Among 14 crystals of space group P4/mmm, one is sought with a density of 13.024 g/cm³, within 0.300 g/cm³. Since each density must be calculated with PBEsol in VASP 6.6.1, the candidates are taken one by one.

The table below lists the candidates together with their mean atomic mass, which is already known.

| candidate | mean atomic mass (u) |
|---|---|
| Al2RhIr | 87.3 |
| SrCaCu2O4 | 39.8 |
| NaBiSe2 | 97.5 |
| LaGaBi2Br3 | 123.8 |
| InAu2Sb | 157.6 |
| BaZrCo2O6 | 44.2 |
| TiPt | 121.5 |
| SrCaMo2O6 | 41.6 |
| CoWSi4 | 59.2 |
| Sc2AlGaN4 | 30.3 |
| GaPt5P | 153.7 |
| TaGa | 125.3 |
| MgSc2GeO6 | 28.3 |
| Mn3NiO | 47.9 |

Among crystals of space group P4/mmm, a higher mean atomic mass has mostly been found together with a higher density in earlier results. The search makes use of this.

Starting with Sc2AlGaN4, the density is found to be 4.935 g/cm³.

The value is below the target, which points to a higher mean atomic mass. Accordingly, TaGa (mean atomic mass 125.3 u) is calculated and gives 12.939 g/cm³.

With this value the target of 13.024 g/cm³ is met within the tolerance, and this crystal is taken as the one sought.